We look for a maximum zone-centre phonon frequency without LO shift of 941.23 cm⁻¹, within 20.00 cm⁻¹, among 9 crystals that contain lithium, calculating one candidate at a time with PET-MAD-S 1.6 in UPET 0.3.1. From earlier calculations we already know the volume per atom for each candidate:

| candidate | structure | volume per atom (Å³) |
|---|---|---|
| Li3Au | Fm-3m | 15.3 |
| SrLi2CdSb2 | Pmc2_1 | 26.4 |
| LiInTe2 | P3m1 | 32.8 |
| LiCrRu2 | Heusler | 12.2 |
| LiInS2 | P3m1 | 22.9 |
| CaLiAlF6 | P312 | 11.6 |
| LiAgH2 | R-3m | 9.5 |
| Li2MgGe2Sn | R3m | 21.1 |
| LiNbO3 | P2_1/c | 12.0 |

We can use a trend from earlier results: in crystals that contain lithium, a larger volume per atom usually comes with a lower maximum zone-centre phonon frequency without LO shift.

The first candidate is CaLiAlF6, with a maximum zone-centre phonon frequency without LO shift of 577.00 cm⁻¹.

Since the value is too low, the next candidate has a smaller volume per atom: LiAgH2 with 9.5 Å³, giving 940.41 cm⁻¹.

That is close enough to the target of 941.23 cm⁻¹, so this crystal is the answer.